**A search of crystals that contain zirconium by effective electron mass**

This section searches 9 crystals that contain zirconium for one with an effective electron mass of 0.34 mₑ. A deviation of 0.01 mₑ is allowed. Each candidate is calculated separately with RPBE in SIESTA.

Earlier calculations give the band gap for every candidate. We collect them in the following table.

```
candidate                  band gap (eV)
ZrSnPb2O6 (P4mm)                     2.3
ZrHfSi2O8 (Immm)                     1.5
Mg2ZrTiO6 (Amm2)                     3.2
ZrHfPb2O6 (P4mm)                     2.3
BaZrO3 (cubic perovskite)            3.1
Sr3ZrHfTiO9 (Amm2)                   2.5
ZrTiSn2O6 (Amm2)                     1.7
ZrSn3S8 (R-3m)                       0.7
BaSrZr2O6 (Amm2)                     3.1
```

Earlier results for crystals that contain zirconium show a trend. Those with a larger band gap mostly have a larger effective electron mass. We use this to guide the choice.

The search begins with BaZrO3. Its effective electron mass is 0.52 mₑ.

The value lies above the target. A crystal with a smaller band gap is therefore next. This is ZrHfPb2O6, at 2.3 eV. The result is 0.34 mₑ.

The target of 0.34 mₑ is met within the tolerance. The search over crystals took two runs.